# Dependence of the volume per atom of KNbSO2 (P4mm) on biaxial strain in the (001) plane

We sought the biaxial strain in the (001) plane at which the volume per atom of KNbSO2 (P4mm) reaches 19.858 Å³ within 0.050 Å³, using MACE-MPA-0 calculations in MACE 0.3.16. Calculations are available only at the following settings: 0, +1.5, +3 and +4.5 %.

The first setting, 0 %, gives a value of 19.541 Å³. It is known that stretching a crystal usually gives it more volume. As the value so far was too low, the search moved to +3 %, where the result was 20.210 Å³. Drawing a straight line through the two most recent runs gives an estimate of about +1.4 %. The nearest setting available is +1.5 %, which yields 19.880 Å³. This lies within the tolerance of the target value, and the search therefore stops here.

The following table gathers the runs described above, arranged in the order in which they were made.

\begin{tabular}{lr}
\hline
strain (\%) & volume per atom (Å³) \\
\hline
0 & 19.541 \\
3 & 20.210 \\
1.5 & 19.880 \\
\hline
\end{tabular}